The target is a mean nearest-neighbour distance of 2.5132 Å for SiGeSn (Pmm2), within 0.0005 Å. I varied the strain along [001] under uniaxial stress and calculated each setting with SCAN in VASP 6.6.1. I can only run it at -1.5, -0.75, 0, +0.75 and +1.5 %.

The first run, at -0.75 %, gives 2.5086 Å. The current value is too low. The relevant fact here is that stretching a crystal usually moves its atoms apart. Following it, the next setting is +0.75 %. That run gives 2.5134 Å. That is within the tolerance, so the search stops here. By interpolation between the runs, 2.5132 Å falls at about +0.688 %.